At which biaxial strain in the (010) plane does the density of Zn3PbTe2Se2 (Cm) come to 6.24 g/cm³, within 0.02 g/cm³? Calculations with PBEsol in GPAW are used to answer this. Calculations are available only at the following settings: -2.4, -1.2, 0, +1.2 and +2.4 %.

The search begins at 0 %, which gives 6.16 g/cm³. Because stretching a crystal usually lowers its density, a value that is too low points the search towards -2.4 %, where the result is 6.32 g/cm³. A straight line through the last two runs reaches the target at about -1.2 %. The nearest available setting is -1.2 %, which gives 6.24 g/cm³. The result agrees with the target of 6.24 g/cm³ within the tolerance, so the search stops here.